### Finding the share of Na replaced by Li that gives Na2CO3 (P6_3/mmc) the wanted volume per atom

Here we search for the share of Na replaced by Li at which the volume per atom of Na2CO3 (P6_3/mmc) equals 9.48 Å³ to within 0.10 Å³, using SevenNet-l3i5+D3(BJ) in SevenNet 0.13.0. Calculations are only available at the following settings: 0, 25, 50, 75 and 100 %.

To begin with, we calculate at 50 % and get 11.91 Å³. This is above the target, and one point is not enough to show which way to move. A second run at 0 % gives 12.17 Å³. That moved away from the target. The next run is at 100 %, on the other side, and gives 9.46 Å³. With that, the result is within the tolerance and the search is done.